The question addressed here is which of 12 crystals that contain titanium has a Young's modulus of 135.02 GPa, within 8.00 GPa. The Young's modulus is calculated with PET-OMat-S in UPET 0.3.1 for one candidate at a time. As a starting point, the table below collects the formation energy of each candidate, as obtained in earlier calculations.

\begin{tabular}{lr}
\hline
candidate & formation energy (eV/atom) \\
\hline
TiCrCN (Pmmm) & -0.68 \\
Hf3TiSi8 (C222) & -0.47 \\
TiGaRu2 (P4/mmm) & -0.58 \\
TiMo (CsCl type) & -0.03 \\
TiNb2Al9 (C2/m) & -0.41 \\
TiPdPt2Si4 (Pm) & -0.57 \\
Zr4HfTi2WN8 (I4/mmm) & -1.54 \\
Ti2NbAl5 (Pmm2) & -0.40 \\
TiTa3P4 (Pm-3m) & -0.60 \\
ZrTiInC (P-6m2) & -0.69 \\
HfTiSi3Ge (Cm) & -0.51 \\
TiTaRu2 (P2/m) & -0.16 \\
\hline
\end{tabular}

Previous results for crystals that contain titanium suggest an opposing trend: where the formation energy is higher, the Young's modulus is mostly lower, and the search draws on this. The first crystal calculated is ZrTiInC, which gives 185.66 GPa. The result lies above the target, so the next candidate should have a higher formation energy. This is HfTiSi3Ge, whose formation energy is -0.51 eV/atom, and it yields 197.23 GPa. With HfTiSi3Ge, the result moves away from the target rather than towards it, indicating that the formation energy is not the whole story. The search continues with the remaining candidates. With the value too high, the next choice is TiTaRu2, which has a higher formation energy of -0.16 eV/atom and gives 128.01 GPa. This crystal is therefore the one that was sought, and the search ends here.